## Determination of the biaxial strain in the (001) plane that yields a prescribed mean nearest-neighbour distance in Ir (fcc)

At which biaxial strain in the (001) plane does the mean nearest-neighbour distance of Ir (fcc) come to 2.669 Å, within 0.005 Å? This is determined below with PBEsol in the unnamed code. The settings considered here are restricted to -3, -1.5, 0, +1.5 and +3 %.

The search is begun at 0 %, where 2.708 Å is found. It is known that stretching a crystal usually moves its atoms apart. With the current value too high, the calculation was therefore repeated at -3 %, which yielded 2.627 Å. A linear estimate from the last two runs places the target near -1.4 %. The closest setting available is -1.5 %, and it yields 2.668 Å. With this value, the target of 2.669 Å is met within the tolerance, so the search was ended after three runs.